# Which of the crystals that contain magnesium has the wanted effective electron mass

The target is an effective electron mass of 0.32 mₑ, with a tolerance of 0.02 mₑ, among 12 crystals that contain magnesium. Each candidate is calculated separately with r2SCAN in the unnamed code. Earlier calculations already provide the band gap of all candidates:

| candidate | band gap (eV) |
|---|---|
| Mg5Te4S (I-4m2) | 2.81 |
| Ca2Mg4Te3S3 (C2/m) | 1.94 |
| MgZn2Cd2Te5 (R3m) | 1.30 |
| MgSnO3 (R-3) | 3.54 |
| Mg2Zn2SeS3 (P3m1) | 2.45 |
| Mg3Cd3SeS5 (P3m1) | 1.74 |
| KMgF3 (cubic perovskite) | 8.30 |
| Mg2Nb2O7 (C2/m) | 3.90 |
| MgBe7C4 (P-43m) | 1.33 |
| MgZnCd2O4 (Amm2) | 0.85 |
| MgAg2SnTe3S (Cc) | 0.39 |
| Mg6Se5S (R3) | 3.42 |

The choice follows a trend seen in earlier results for crystals that contain magnesium: those with a larger band gap mostly have a larger effective electron mass as well.

1. First up is Mg6Se5S. Its effective electron mass comes out at 0.23 mₑ.
2. That is too low, so the next pick has a larger band gap: Mg2Nb2O7, with 3.90 eV. It gives 2.01 mₑ.
3. A linear estimate from the last two points places the target near a band gap of 3.44 eV. The nearest candidate left is MgSnO3 (3.54 eV), which gives 0.32 mₑ.

That result is within the tolerance of the target, so this is the crystal the search was after.